### What share of Te replaced by Se gives MgTe (wurtzite) the mean nearest-neighbour distance we want?

At which share of Te replaced by Se does the mean nearest-neighbour distance of MgTe (wurtzite) reach 2.60 Å, give or take 0.01 Å? Calculations with PBEsol in VASP 6.6.1 can answer that. Results can be obtained for 0, 25, 50, 75 and 100 % and nothing in between.

A first calculation at 50 % yields 2.63 Å. It is too high so far, but one run alone cannot tell us which way to move. A second run at 100 % gives 2.57 Å. The linear estimate from the last two runs is about 75 %. The nearest setting to that is 75 %, and the run there gives 2.60 Å. This meets the target of 2.60 Å within the tolerance, so no further runs are needed. In all, the search took three runs.